### Screening crystals of space group Cmmm by Debye temperature

Which of 12 crystals of space group Cmmm comes to a Debye temperature of 591.41 K, within 9.00 K, is found by calculating the candidates one after another with MACE-MPA-0 in MACE.

Earlier calculations already provide the mean nearest-neighbour distance of each candidate, as listed below.

| candidate | mean nearest-neighbour distance (Å) |
|---|---|
| SrCaZr2O6 | 2.2037 |
| NbAlO4 | 1.9578 |
| ZrHf2VN4 | 2.2116 |
| Ni3Pd | 2.5752 |
| LaWO4 | 2.0635 |
| ZrHfNi8As4 | 2.4274 |
| CaLiCu4 | 2.5864 |
| Zr3GeO8 | 2.0132 |
| WMo2O9 | 1.9261 |
| Ga3Ru5 | 2.6213 |
| TaMoO4 | 2.0238 |
| NbMnO4 | 1.9884 |

Previous results for crystals of space group Cmmm point to a pattern. Those with a larger mean nearest-neighbour distance tend to have a lower Debye temperature, and this pattern steers the search.

First in line is SrCaZr2O6, with a result of 579.85 K.

The last result lies below the target, which calls for a smaller mean nearest-neighbour distance. The candidate LaWO4, at 2.0635 Å, yields 356.06 K.

With LaWO4, the value went the wrong way despite the rule of thumb. Clearly the mean nearest-neighbour distance is not the only factor, and the search continues. To bring the value up toward the target, we take WMo2O9, with a smaller mean nearest-neighbour distance of 1.9261 Å. Its result is 586.74 K.

WMo2O9 meets the target with 586.74 K, after three runs.